Which of 11 crystals of space group P-62m that contain carbon has a density of 9.7 g/cm³, to within 0.3 g/cm³? Calculations with PBE in GPAW, one candidate at a time, answer this.

For every candidate, the mean atomic mass is known in advance and is listed below.

| candidate | mean atomic mass (u) |
|---|---|
| Zn5TeC2 | 59.8 |
| HfRuC | 97.2 |
| Cs3NbAl2C3 | 64.6 |
| Ti6Si2C | 39.5 |
| ZrRuC | 68.1 |
| TaC | 96.5 |
| TiRuC | 53.6 |
| Ti4P2C | 37.9 |
| Ti12Si4BC | 39.4 |
| NbRuC | 68.7 |
| Ge5C | 62.5 |

For crystals of space group P-62m that contain carbon, previous results suggest that the density is usually higher when the mean atomic mass is higher. This steers the search.

The search begins with TaC, giving 13.1 g/cm³. Since the value is too high, a crystal with a lower mean atomic mass comes next. That is NbRuC, at 68.7 u, and it yields 9.6 g/cm³. This is the crystal in question, found after two runs.